# PtS2 (CdI2 type): finding the biaxial strain in the (10-10) plane that gives the wanted in-plane stress

The question is at what biaxial strain in the (10-10) plane the in-plane stress of PtS2 (CdI2 type) reaches −1.59 GPa, to within 0.30 GPa. It is answered by calculations with HSE06+D3 in VASP 6.6.1. Runs can only be done at -3, -1.5, +1.5 and +3 %. Nothing in between is available.

At −3 % the calculation returns −3.67 GPa. Current result too low. Physically, more stretching needs more tensile stress. That points towards +1.5 %, which returns 1.71 GPa. Drawing a straight line through the last two points puts the target near −1.3 %. We run the nearest available setting, −1.5 %, and get −1.75 GPa. This meets the target of −1.59 GPa to within the tolerance, and the search ends.